My goal was to find, among 13 crystals with the cubic perovskite structure, one whose shear modulus comes to 146.55 GPa within 5.00 GPa. I ran MACE-MPA-0 calculations in MACE for one candidate at a time. Earlier calculations give the mean nearest-neighbour distance for each candidate, as follows:

| candidate | mean nearest-neighbour distance (Å) |
|---|---|
| SrGeO3 | 2.087 |
| SrSnO3 | 2.225 |
| YBO3 | 1.896 |
| BaSnO3 | 2.265 |
| SrZrO3 | 2.272 |
| AlGaO3 | 2.010 |
| SrNbO3 | 2.208 |
| CsSnCl3 | 3.046 |
| SrPbO3 | 2.321 |
| AlSbO3 | 2.054 |
| KPbBr3 | 3.236 |
| SrSiO3 | 1.999 |
| SrHfO3 | 2.242 |

From what we already know about crystals with the cubic perovskite structure, a lower shear modulus usually comes with a larger mean nearest-neighbour distance. That guided the next pick. First up was AlGaO3, at 72.25 GPa. That was too low. I tried YBO3 next, with a mean nearest-neighbour distance of 1.896 Å, which is smaller, and found 146.82 GPa. So this one fits, and I did not need to look further.